Here are 11 crystals that contain phosphorus. We want one whose band gap comes to 0.646 eV, within 0.050 eV. Candidates are calculated one after another with PBE+D2 in Quantum ESPRESSO 7.5. The geometries used here were relaxed in advance with PBE.

We already know the mean atomic mass of all candidates. Here it is:

```
candidate         mean atomic mass (u)
CaFeCoP2 (I-4m2)                 43.36
B6P5N (P31m)                     19.48
Al3SbAsP (P3m1)                  51.43
AlGaIn2P4 (R3m)                  56.28
Al2AsP (P3m1)                    39.96
Al2GaIn4P7 (R3m)                 57.13
Ga2AsP (R3m)                     61.34
AlInAsP (P3m1)                   61.92
Al2GaAsP2 (Imm2)                 43.43
GaIn2AsP2 (Imm2)                 72.71
Ag2PdP2O7 (C2/c)                 41.34
```

Earlier results for crystals that contain phosphorus show a pattern. Those with a higher mean atomic mass mostly have a smaller band gap. That helps steer the search.

First up is Al2AsP, with a result of 1.707 eV.

The result is too high. The next pick is AlInAsP, with a higher mean atomic mass of 61.92 u. It returns 0.613 eV.

This crystal is the one the search was looking for.